At which pressure does the band gap of Sc2Ge2Te5 (P-3m1) reach 0.32 eV, within 0.02 eV? Calculations with rev-vdW-DF2 in Quantum ESPRESSO 7.5 answer this. Runs are possible only at 0, 2, 4 and 6 GPa.

At 0 GPa, the first calculation gives 0.63 eV. At the extreme setting of the first run, the value is too high. This leaves settings on one side only. The search moves to 4 GPa. It gives 0.31 eV. The result is close enough to the target. No further runs are needed.